Among crystals with the fcc structure, a crystal with the wanted Debye temperature

Out of 9 crystals with the fcc structure, we want the one with a Debye temperature of 731.55 K within 10.00 K. The Debye temperature comes from SCAN calculations in VASP, done candidate by candidate. For each candidate, the volume per atom is known from earlier calculations and is given in the following table.

```
candidate  volume per atom (Å³)
Cu                       11.268
Ti                       17.165
Ni                       10.334
Zr                       23.198
Ag                       16.943
Ir                       13.582
Fe                        9.838
Al                       16.055
Pd                       14.758
```

A useful guide for crystals with the fcc structure: in earlier results, a larger volume per atom mostly came with a lower Debye temperature. We choose candidates with this in mind.

First up is Cu, with a result of 386.27 K. Below target, so we go to Fe, whose volume per atom is smaller at 9.838 Å³. Result: 728.68 K. That meets the target of 731.55 K within the tolerance, and the search stops here.